Using PET-OMat-S in UPET 0.3.1, I searched for the pressure that gives GaBN2 (R3m) a maximum zone-centre phonon frequency without LO shift of 1079.9 cm⁻¹, within 4.0 cm⁻¹. The available settings are 0, 5, 10 and 20 GPa, and I have no runs between them.

The first run, at 20 GPa, gives 1122.8 cm⁻¹.

At the extreme setting used first, the computed value is too high. The remaining settings lie on a single side, and 5 GPa is taken next. It gives 1069.8 cm⁻¹.

A linear estimate gives about 7.9 GPa. The nearest setting to that is 10 GPa, where the result is 1088.1 cm⁻¹.

The search ends without a match. The target, 1079.9 cm⁻¹, falls between the results for the neighbouring settings 5 GPa and 10 GPa, and neither result is within the tolerance. My best run is 10 GPa, with 1088.1 cm⁻¹. A linear estimate between the two gives about 7.8 GPa.